## Candidates among crystals of space group Cm for a required minimum direct gap

A minimum direct gap of 0.5 eV, to within 0.1 eV, is sought among 10 crystals of space group Cm. One candidate at a time is calculated with LAK in VASP. Structural relaxation was carried out in advance with PBE+D3(BJ). The following table gives the mean atomic mass, already known, for every candidate.

| candidate | mean atomic mass (u) |
|---|---|
| In6Se5S | 92.99 |
| WMoS4 | 68.01 |
| Sn5Se7S3 | 82.84 |
| Bi2Sb2Te3S3 | 114.05 |
| Sb2As2Te3S3 | 87.23 |
| Sc2Sb2Te3S3 | 81.24 |
| GaIn3TeSe3 | 97.34 |
| Sc2BiSbTe2Se4 | 99.17 |
| Hf4Se7S | 108.23 |
| MoSeS | 68.99 |

Among crystals of space group Cm, those with a higher mean atomic mass have mostly been found to have a smaller minimum direct gap. The choice is guided accordingly. The search is begun with Sn5Se7S3, for which 1.3 eV is obtained. As the value lies above the target, Hf4Se7S is selected, having a higher mean atomic mass of 108.23 u. It gives 0.9 eV. Too high a value calls for a higher mean atomic mass, and Bi2Sb2Te3S3, with 114.05 u, is calculated next, yielding 0.4 eV. The search is ended here, since this crystal is the one sought. It was found after three runs.